Task: find the biaxial strain in the (0001) plane at which WMoSeS3 (P3m1) has a mean nearest-neighbour distance of 2.4159 Å (tolerance 0.0020 Å). Method: PBE+D3(BJ), in GPAW. The admissible settings are -3, -1.5, 0, +1.5 and +3 %, and no others.

At 0 %, the first run gives 2.4251 Å. The value is too high. Given that stretching a crystal usually moves its atoms apart, the appropriate next setting is −3 %. The run with −3 % gives 2.4072 Å.

By a straight line through the last two points, the target lies at about −1.5 %. Next run at −1.5 %, the nearest possible setting, gives 2.4157 Å. The target is 2.4159 Å, and this result is within the tolerance. Total: three runs.